## Finding the biaxial strain in its plane that gives ZrHfSe2S2 (single layer) the wanted film height

Using MACE-MPA-0 in MACE, I searched for the biaxial strain in its plane at which the film height of ZrHfSe2S2 (single layer) equals 3.168 Å, within a tolerance of 0.007 Å. Please keep in mind that the runs are restricted to -2, -1, 0, +1 and +2 %.

The first run, at 0 %, gave 3.204 Å.

Since the value was too high and the direction was not yet known, I made a second run at −2 %, obtaining 3.269 Å.

A linear estimate based on the last two runs gives about +1.1 %, so I took the nearest available setting, +1 %. It gave 3.172 Å.

With this result the target is met within the tolerance, after three runs.